Calculations with PET-OMAD-S in UPET were used to find the biaxial strain in its plane at which the film height of ZrTiSe4 (single layer) came to 3.239 Å, to within 0.006 Å. Runs were available for -1, 0, +1 and +2 %, and only for these.

A first run was made at 0 %. It gave 3.203 Å. Since the result was too low and a single run gave no direction, a second run followed at +2 %. The result was 3.130 Å. The straight line through the last two points crossed the target at about -1.0 %. At -1 %, the nearest setting, the result was 3.240 Å. This lay close enough to 3.239 Å, and the search was ended after three runs.